Our goal was a uniaxial stress of −2.239 GPa, within 0.200 GPa, for SiGe (Ama2). The question was which strain along [100] under uniaxial stress gave this, and we found out by calculation with Tersoff in LAMMPS. We restricted ourselves to -1.6, -0.8, +0.8 and +1.6 %, because no calculations could be carried out at any other setting.

Our first run was at +1.6 %. It gave 2.296 GPa. At this point the value was too high. We knew that more stretching needs more tensile stress, so we chose −0.8 % as the next setting, on the side that this pointed to. It gave −1.151 GPa. From the last two points, a straight line gave about −1.56 % for the target. The nearest available setting was −1.6 %. It gave −2.285 GPa. This met the target of −2.239 GPa within the tolerance, so we stopped.